Finding the share of B replaced by Al that gives BN (single layer) a chosen electron affinity

The electron affinity of BN (single layer) is to be brought to 1.790 eV, within 0.060 eV, by varying the share of B replaced by Al. Each run is an rVV10 calculation in VASP 6.6.1. The crystal structures were relaxed beforehand with PBEsol. The accessible settings are limited to 0, 25, 50, 75 and 100 %.

First run: 75 %, giving 2.626 eV. This is too high, and one run does not show which way to go. A second run at 50 % gives 2.208 eV. Drawing a straight line through the last two results puts the target near 25 %. The run at 25 %, the nearest setting, gives 1.761 eV. That is within the tolerance. The search stops here, after three runs.